## Searching crystals that contain selenium for a wanted mean nearest-neighbour distance

Among 15 crystals that contain selenium, we looked for one with a mean nearest-neighbour distance of 2.761 Å, within 0.020 Å. The mean nearest-neighbour distance was calculated with PET-MAD-S 1.6+D3(BJ) in UPET, candidate by candidate. The table below lists the known mean atomic mass of each candidate.

```
candidate    structure  mean atomic mass (u)
InBiTeSe2          R3m                   122
GaTlTeSe         P-6m2                   120
Al4TeSe2S          R3m                    53
Sb4Te3Se2S          Cm                   106
ZrSeS             P3m1                    67
Ga4Te2SeS         P3m1                    81
AlAgSe2          I-42d                    73
ZnCdSe2            R3m                    84
GaSbTeSe2          R3m                    95
Zn3SeS2           P3m1                    57
Bi3SbTe3Se3         Cm                   137
Sn2Se3S             Pm                    84
TiSn3Se2S6          Cm                    63
InSe              Pnnm                    97
GaIn3Se2S2        P3m1                    80
```

For crystals that contain selenium, earlier data linked mean atomic mass and mean nearest-neighbour distance. A higher mean atomic mass mostly came with a larger mean nearest-neighbour distance. That guided which candidate we tried. A first calculation on ZrSeS gave a mean nearest-neighbour distance of 2.607 Å. This was too low. We picked ZnCdSe2, with a higher mean atomic mass of 84 u. The result was 2.491 Å. ZnCdSe2 moved the result away from the target, contrary to the rule. Other things besides mean atomic mass mattered. The search went on. We fell short, so next comes InBiTeSe2, whose mean atomic mass of 122 u is higher. Its result is 2.872 Å. We drew a straight line through the last two results. It reached the target at a mean atomic mass of about 111 u. The closest remaining candidate was Sb4Te3Se2S (106 u). It gave 2.879 Å. Against the rule of thumb, Sb4Te3Se2S took us further from the target. Clearly mean atomic mass was not the only factor. The search continued. Since the value lies above the target, I choose a crystal with a lower mean atomic mass. This is GaSbTeSe2 (95 u), which gives 2.763 Å. This crystal met the target of 2.761 Å. The search ended.